# The net spin moment per atom of crystals of three elements and a search for a chosen value

Here we search 13 crystals of three elements for one whose net spin moment per atom comes to 0.4 μB within 0.1 μB. Calculations with SCAN in VASP are run for one candidate at a time. Before these calculations, the structures had been relaxed with another method, PBE. Earlier calculations already give the density of states near the Fermi level of each candidate, as listed in the following table.

```
candidate              DOS within 0.2 eV of the Fermi level (states/eV per atom)
DyPdBi (half-Heusler)                                                       2.56
Co3Ni3Cu2 (P4mm)                                                            0.67
Sr2VO4 (I4/mmm)                                                             0.30
Co3Ag3Sn2 (Pmm2)                                                            0.50
FeNiB (Fmmm)                                                                0.55
TiNi4W (F-43m)                                                              0.78
Co2PtRh (R-3m)                                                              1.07
TiVO4 (I-4m2)                                                               0.55
FeAuIr6 (P4/mmm)                                                            1.09
MnCoB2 (P2_1/m)                                                             0.50
MnNi2Pd (I4/mmm)                                                            0.93
Al2CoCu (P4/mmm)                                                            0.28
InCoNi (P6_3/mmc)                                                           1.04
```

Our choice was guided by earlier results for crystals of three elements, which show that those with a higher density of states near the Fermi level mostly also have a larger net spin moment per atom. The calculation for Sr2VO4, the first candidate, gives 0.1 μB. That is too low. The next candidate should have a higher density of states near the Fermi level, so we choose TiNi4W, with 0.78 states/eV per atom, and obtain 0.4 μB. This crystal fulfils the target of 0.4 μB. It is the one we were looking for, found after two runs.